The aim was to find the pressure at which LaYGa4Pt4 (P4mm) attained a mean nearest-neighbour distance of 2.586 Å within 0.005 Å. Calculations were performed with PET-OMat-S in UPET. Only the settings 0, 4, 8, 12 and 16 GPa were available for the calculations.

At 16 GPa, the initial run resulted in 2.569 Å. Because pressure usually brings the atoms closer together and the last result was too low, the search proceeded to 12 GPa. This run gave 2.587 Å. The run at 12 GPa gave 2.587 Å, which met the target of 2.586 Å, after two runs in total.